I looked for the biaxial strain in the (001) plane at which the mean nearest-neighbour distance of Ti2SiGe (Pmmm) reaches 2.6074 Å, within 0.0020 Å, by calculating it with rev-vdW-DF2 in VASP. Only -0.5, 0, +0.5 and +1 % can be used as settings.

Starting at 0 %, I obtain 2.6203 Å. At this point the result was too high. It is known that stretching a crystal usually moves its atoms apart, so the next run used -0.5 % and gave 2.6070 Å. The value is within the tolerance, so the search was complete after two runs. By interpolation between the runs, the value of exactly 2.6074 Å corresponds to roughly -0.485 %.